The uniaxial stress of Si7Ge5 (P3m1) depends on the strain along [1-100] under uniaxial stress. Using PET-OMAD-S in UPET, we search for the setting that brings it to 2.4 GPa, within 0.2 GPa. Each run must use one of the following settings: -2, -1, +1 and +2 %.

We begin at +1 % and obtain 1.3 GPa.

Because the current value is too low and more stretching needs more tensile stress, the setting is moved accordingly. The run at +2 % gives 2.5 GPa.

With this value the target of 2.4 GPa is met within the tolerance, and the search is finished.